**Tuning the lattice parameter a of WO3 (ReO3 type) by varying the pressure**

At what pressure does the lattice parameter a of WO3 (ReO3 type) reach 3.7662 Å, to within 0.0040 Å? We answer this with calculations using HSE06 in VASP. Calculations can only be run at the following settings: 0, 5, 10 and 20 GPa.

The first calculation is made at 10 GPa and gives 3.7464 Å. The value so far is too low. Since pressure usually shortens the lattice parameters, the next setting should be 5 GPa, which gives 3.7673 Å. This result is close enough to the target, so no further runs are needed.